To find the biaxial strain in the (110) plane at which La2Ti3ZnO10 (I-4m2) has a band gap of 2.10 eV within 0.01 eV, runs at several settings are calculated with PBE in Quantum ESPRESSO. Calculations are available only at -0.8, 0, +0.8 and +1.6 %.

At +1.6 %, the first calculation gives 2.06 eV.

The search began at the end of the range of settings, where the result came out too low. This leaves settings on one side only. With +0.8 % the calculation gives 2.10 eV. The search ends at +0.8 %, where the value of 2.10 eV meets the target, after two runs.